The strain normal to the plane of Mg2ZnO3 (Immm) was to be brought to -0.700 %, within 0.100 %, by choice of the biaxial strain in the (010) plane. The runs used rigid-ion Morse in LAMMPS. Runs were possible only at the following settings: -2, -1, +1 and +2 %.

A first run at +2 % gave -1.371 %.

The value so far was too low. Since a crystal that is stretched in a plane usually gets thinner across it, the next run used +1 %, which gave -0.708 %. The value lay within the tolerance, which ended the search.